Search over biaxial strain in the (010) plane for a target minimum direct gap of SnPbF4 (C222_1)

I wanted to find the biaxial strain in the (010) plane at which SnPbF4 (C222_1) had a minimum direct gap of 3.108 eV, to within 0.009 eV, and ran PBEsol calculations in Quantum ESPRESSO 7.5 to find it. Runs were possible at -2, -1, 0, +1 and +2 % and at no other settings.

I started at 0 %, which gave 3.142 eV. This was too high. With only one result I could not tell which way to move, so the second run was at -2 %, giving 3.066 eV. Drawing a straight line through the last two results put the target at roughly -0.9 %, so I ran the closest available setting, -1 %. It gave 3.102 eV. The result was within the tolerance, which ended the search after three runs.